**Which biaxial strain in the (0001) plane gives the wanted minimum direct gap for Sn2SeS3 (P3m1)**

This search looks for the biaxial strain in the (0001) plane that gives Sn2SeS3 (P3m1) a minimum direct gap of 1.194 eV. The tolerance is 0.020 eV. Each run uses PBE+D3(BJ) in VASP 6.6.1. The search is limited to -1, 0, +1 and +2 %. Runs cannot be made at any other setting.

The search starts at 0 %. The result is 1.242 eV. The result lies above the target. A second setting is needed to see the trend. At -1 %, the value is 1.256 eV. The last step went the wrong way. The next run is at +1 %, on the other side. It gives 1.185 eV. The target is met. The search ends here, after three runs. Exactly 1.194 eV would lie at about +0.84 %. This follows from interpolation between the runs.